The aim is to find the biaxial strain in the (0001) plane at which NiSb (NiAs type) has a minimum optical phonon frequency of 138.3 cm⁻¹ (tolerance 1.0 cm⁻¹). Calculations were run with PET-MAD-S 1.6 in UPET 0.3.1. The available settings are limited to -1, 0, +1 and +2 %.

The first run, at +2 %, gives 118.6 cm⁻¹. An undershoot at the very first run, which used the outermost setting, leaves a single direction open. Moving one step in that direction, to 0 %, gives 128.0 cm⁻¹. The change was in the right sense but insufficient, so −1 % is tried, with a result of 137.7 cm⁻¹. The value is accepted, being within the tolerance, and the search ends.